Among 12 crystals of space group I4_1/a that contain oxygen, we seek one with a bulk modulus of 196.1 GPa within 8.0 GPa. The bulk modulus is calculated for one candidate at a time with PET-OMAD-S in UPET.

The following table gives the mean nearest-neighbour distance of the candidates, taken from previous calculations.

| candidate | mean nearest-neighbour distance (Å) |
|---|---|
| HfGeO4 | 1.836 |
| GeSnO4 | 1.839 |
| NaReO4 | 1.866 |
| BaMoO4 | 1.934 |
| ZrGeO4 | 1.839 |
| BiPO4 | 1.704 |
| BiAsO4 | 1.852 |
| NiAu2O4 | 1.908 |
| NaIO4 | 1.950 |
| BiVO4 | 1.840 |
| ZrHfO4 | 2.053 |
| SnSiO4 | 1.735 |

Earlier results for crystals of space group I4_1/a that contain oxygen show that those with a larger mean nearest-neighbour distance mostly have a lower bulk modulus. This tendency guides the choice of candidates. Calculation of the bulk modulus of ZrHfO4, the first candidate, gives 182.0 GPa. With the result too low, BaMoO4 is selected for its smaller mean nearest-neighbour distance (1.934 Å). Its calculated value is 59.8 GPa. Contrary to the rule of thumb, BaMoO4 moved the result away from the target. Evidently the mean nearest-neighbour distance does not account for everything, and the search goes on. With the result too low, SnSiO4 is selected for its smaller mean nearest-neighbour distance (1.735 Å). Its calculated value is 198.6 GPa. With this result, the desired crystal has been found after three runs in total.